Target: a volume per atom of 13.57 Å³ for CoAg (R-3m), within 0.02 Å³. The setting varied is biaxial strain in the (0001) plane, and each run uses PBEsol in VASP. The choice of setting is confined to -0.8, 0, +0.8 and +1.6 %.

The first run, at 0 %, gives 13.71 Å³. Because stretching a crystal usually gives it more volume, a value that is too high points towards -0.8 %. That setting yields 13.57 Å³. That meets the target of 13.57 Å³ within the tolerance, and the search stops after two runs.